We look for the biaxial strain in the (0001) plane at which AlInP2 (P3m1) has a Poisson's ratio of 0.3328. A result within 0.0020 of this counts as a match. All runs use PBEsol in Quantum ESPRESSO. The settings available to us are limited to -4.5, -3, -1.5 and 0 %, so the search has to stay within these values.

The first run, at 0 %, gives 0.2895. A value that is too low at an extreme setting narrows the search a good deal: only the settings on one side are left. Following this, we move on to -1.5 %. The calculation gives 0.3048.

The last two runs define a straight line, and that line reaches the target near -4.2 %. The closest setting on offer is -4.5 %. It gives 0.3326. This is within the tolerance, so we stop. In total the search needed three runs.